## Finding a crystal with a chosen minimum optical phonon frequency among crystals of space group Cmmm that contain tungsten

Using LAMMPS 22 Jul 2025 with EAM, we calculate the minimum optical phonon frequency of one candidate at a time until one of the 12 crystals of space group Cmmm that contain tungsten comes within 4 cm⁻¹ of 55 cm⁻¹. Before starting, it helps to look at what is already known. The volume per atom of each candidate has been calculated before and is given below.

| candidate | volume per atom (Å³) |
|---|---|
| CoW7 | 15.6 |
| AgW | 17.0 |
| TaW4Mo3 | 16.0 |
| TaWMo4 | 16.0 |
| WMo | 15.8 |
| TaW3 | 16.3 |
| ReW | 14.8 |
| WMo3 | 15.7 |
| TiW | 16.8 |
| TaW | 16.8 |
| Ti3TaW4 | 16.8 |
| TaW7 | 16.1 |

For crystals of space group Cmmm that contain tungsten, earlier results give a useful rule: the volume per atom and the minimum optical phonon frequency mostly move in opposite directions, so a larger volume per atom points to a lower minimum optical phonon frequency. We let this guide the search.

We begin with WMo, which gives 150 cm⁻¹. That is too high, so we turn to a crystal with a larger volume per atom: AgW, with 17.0 Å³. It gives 54 cm⁻¹. This crystal meets the target of 55 cm⁻¹ within the tolerance, so it is the one we were looking for. The search took two runs.